Which of 12 crystals of three elements has a density of 10.13 g/cm³, within 0.30 g/cm³? Calculations with PET-MAD-S 1.6 in UPET, one candidate at a time, can find out.

The table below lists the mean atomic mass of each candidate, known beforehand.

\begin{tabular}{lr}
\hline
candidate & mean atomic mass (u) \\
\hline
InBN2 (R-3m) & 38.41 \\
TaNbSi2 (Cmmm) & 82.51 \\
ZrTa2N3 (C2/m) & 82.52 \\
Cu2AgPt (Pmm2) & 107.51 \\
MgZnF4 (P-42\_1m) & 27.61 \\
SiGe2C (Cm) & 46.34 \\
LaAl3Ag (I4mm) & 65.55 \\
WSiGe (I4mm) & 94.85 \\
TaNb3N4 (P-6m2) & 64.46 \\
SrNiO3 (P6\_3/mmc) & 38.86 \\
SnPb3F8 (Pm-3m) & 74.36 \\
NbWMo (P-3m1) & 124.23 \\
\hline
\end{tabular}

Previous results offer a hint for crystals of three elements: where the mean atomic mass is higher, the density is mostly higher too.

To begin, ZrTa2N3 is calculated. Its density is 12.25 g/cm³. Since the value is above the target, TaNb3N4 follows, its mean atomic mass of 64.46 u being lower. It returns 10.03 g/cm³. That meets the target: TaNb3N4 gives 10.03 g/cm³, after two runs in all.